This section looks for the biaxial strain in its plane at which the ionisation energy of MoSe2 (single layer) comes to 5.606 eV (to within 0.010 eV). The calculations use HSE06 in VASP 6.6.1. The geometries were not relaxed with the method used here but beforehand with PBE. The choice of settings is limited to -3, -1.5, 0, +1.5 and +3 %, and no further values can be calculated.

At −1.5 %, the starting point, the result is 5.669 eV. Too high, then. Since one run alone does not indicate the direction, we make a second at 0 % and obtain 5.734 eV. A linear estimate from the last two runs puts the target at roughly −3.0 %. We therefore run at −3 %, the closest available setting, and obtain 5.611 eV. The value lies inside the tolerance, so the search finishes with three runs.